Among 10 crystals of four elements, a crystal with a band gap of 5.18 eV (tolerance 0.20 eV) is sought. Each candidate is calculated separately with HSE06 in VASP. The crystal structures were relaxed beforehand with PBEsol.

The following table gives the mean atomic mass of every candidate, which is available in advance.

| candidate | mean atomic mass (u) |
|---|---|
| MgCd5Se3S3 (P3m1) | 76.6 |
| Al6Sb3As2P (Cm) | 59.0 |
| ZrHf2TiO8 (P-42m) | 52.0 |
| LiGaAs2O7 (C2) | 30.8 |
| Si2Ge2SnC (P3m1) | 55.4 |
| Y2HfTiO7 (Cm) | 46.9 |
| AlGaAg2Te4 (P3m1) | 102.9 |
| CsAg2ICl2 (P2_1/m) | 91.1 |
| Mg2TiSnO6 (R3) | 31.1 |
| CuAg2SbSe4 (Fmm2) | 89.6 |

The choice is guided by earlier results for crystals of four elements: in these, the band gap is mostly smaller where the mean atomic mass is higher.

Starting with MgCd5Se3S3, the calculation yields a band gap of 1.79 eV. Below target. Selecting a lower mean atomic mass: Y2HfTiO7, mean atomic mass 46.9 u, result 5.96 eV. Joining the last two results by a straight line gives a mean atomic mass of about 52.5 u for the target. The closest candidate left is ZrHf2TiO8, at 52.0 u, which yields 5.18 eV. This is the crystal that was looked for. No further candidates are examined.